### Finding the right strain along [110] under uniaxial stress for the minimum direct gap of CdS (zinc blende)

In this part we want to find the strain along [110] under uniaxial stress at which the minimum direct gap of CdS (zinc blende) reaches 0.80 eV, within 0.01 eV. To answer this we ran calculations with LDA in Elk. The geometries were relaxed first, using HSE06, and then kept fixed for these calculations. The calculations could be done at 0, +1, +2 and +3 % only.

The first run, at +3 %, gives 0.71 eV. The value from the first run, at the extreme setting, was too low. With only one direction left to go, we moved on to +2 %. This run gave 0.74 eV. The linear estimate from the last two runs is about 0.0 %. We used 0 %, the nearest available setting, which gives 0.80 eV. This meets the target of 0.80 eV within the tolerance, which ends the search.